# Which biaxial strain in the (0001) plane brings WN (wurtzite) to the wanted maximum zone-centre phonon frequency without LO shift?

The task is to find the biaxial strain in the (0001) plane that brings the maximum zone-centre phonon frequency without LO shift of WN (wurtzite) to 737.5 cm⁻¹, within 2.0 cm⁻¹. Calculations with PBEsol in VASP 6.6.1 answer it. At present the workflow accepts just the settings -3.6, -2.4, -1.2 and 0 %.

The first result is 730.0 cm⁻¹, at 0 %.

At the outermost setting the first run gives a value that is too low. The remaining candidates all lie on one side, and the next run, with -1.2 %, gives 736.8 cm⁻¹.

The value is close enough to 737.5 cm⁻¹, so no further runs follow.